PET-MAD-S 1.6 calculations in UPET 0.3.1 locate the pressure that gives SiC (R3m) a mean nearest-neighbour distance of 1.880 Å, within 0.001 Å. The available runs cover 0, 2, 4, 6 and 8 GPa and no settings in between.

The first run, at 0 GPa, gives 1.886 Å. The current result is too high, and pressure usually brings the atoms closer together. The search therefore tries 2 GPa next and obtains 1.880 Å. This is close enough to 1.880 Å to meet the tolerance, so no further runs follow.